## Searching crystals that contain fluorine for a given minimum direct gap

Among 12 crystals that contain fluorine, we look for one with a minimum direct gap of 2.77 eV, to within 0.20 eV. Each candidate is calculated in turn, with r2SCAN in Quantum ESPRESSO. The structures used here had already been relaxed with PBE.

We start from the known mean atomic mass of each candidate:

```
candidate         structure  mean atomic mass (u)
SrF2                   Pnma                  41.9
BaCaF4               P4/mmm                  42.2
RbHgF3     cubic perovskite                  68.6
LiAgF2               Pmn2_1                  38.2
BaClF                P4/nmm                  63.9
PH4F                 P6_3mc                   9.0
Na2LiF3               P-3m1                  18.3
H4NF                 P6_3mc                   6.2
YF3                    Pnma                  36.5
CsRbClF                P4mm                  68.2
RbCdF3     cubic perovskite                  51.0
CsCdIF2                Pmmm                  82.0
```

Among crystals that contain fluorine, a higher mean atomic mass mostly goes with a smaller minimum direct gap, according to earlier results. That helps us pick the next candidate. Starting with BaCaF4, we get 7.02 eV. Too high, so we move to a higher mean atomic mass and try CsCdIF2 (82.0 u), which gives 2.72 eV. That is within the tolerance, so the search is over.